Setting the volume per atom of Si3Ge3N8 (P31c) through the biaxial strain in the (0001) plane

Target: a volume per atom of 11.689 Å³ for Si3Ge3N8 (P31c), within 0.030 Å³. The setting varied is biaxial strain in the (0001) plane, and each run is carried out with MACE-MPA-0 in MACE. Only the settings 0, +1, +2 and +3 % are available for runs in this workflow.

Starting at 0 % gives a value of 11.595 Å³. Because stretching a crystal usually gives it more volume and the current value is too low, the workflow selects +1 % as the next setting. It returns 11.759 Å³. Between 0 % and +1 %, which are neighbours among the available settings, the result passes through 11.689 Å³ without either run landing within the tolerance. The closest result is 11.759 Å³, from +1 %. Interpolating linearly gives an estimate of about +0.6 %.